**Finding the biaxial strain in the (001) plane that gives HgCdSe2 (P-4m2) a chosen strain normal to the plane**

The aim is to find the biaxial strain in the (001) plane at which HgCdSe2 (P-4m2) has a strain normal to the plane of -0.80 %, to within 0.10 %. Each trial setting is calculated with PBE using ABINIT. Runs are available at -1, -0.5, +0.5 and +1 % and at no other settings.

Starting at -1 %, we get a result of 1.42 %. The value obtained so far is too high. Since a crystal that is stretched in a plane usually gets thinner across it, the next run uses +0.5 %, which gives -0.74 %. The result is close enough to the target of -0.80 %, and no further runs are needed.